We looked among 9 films with (11-20) faces that contain phosphorus for one whose electron affinity came to 5.862 eV, within 0.090 eV, calculating one candidate after another with LDA in GPAW. Previous calculations supplied the starting point, namely the mean nearest-neighbour distance of each candidate, listed here.

```
candidate,crystal structure,film,mean nearest-neighbour distance (Å)
BaCuP(11-20),P6_3/mmc,6.1 Å,2.529
Ba2PCl(11-20),R-3m,6.8 Å,3.064
GaP(11-20),wurtzite,7.7 Å,2.318
Al2GaAsP2(11-20),P3m1,5.9 Å,2.349
ZnCdPF(11-20),P-6m2,6.1 Å,2.252
BP(11-20),wurtzite,4.7 Å,1.881
AlInAsP(11-20),R3m,10.1 Å,2.415
AlP(11-20),wurtzite,5.8 Å,2.317
Ga2AsP(11-20),R3m,3.9 Å,2.321
```

The choice of candidates drew on a pattern seen earlier in films with (11-20) faces that contain phosphorus: where the mean nearest-neighbour distance was larger, the electron affinity was mostly smaller.

1. First came Ba2PCl(11-20), and its electron affinity turned out to be 2.742 eV.
2. With the result too low, the next pick was ZnCdPF(11-20), whose mean nearest-neighbour distance was smaller at 2.252 Å. It gave 4.707 eV.
3. Since the value was below the target, BP(11-20) was tried next, with a smaller mean nearest-neighbour distance of 1.881 Å. The result was 5.823 eV.

This was the crystal in question, since its value lay within the tolerance of the target.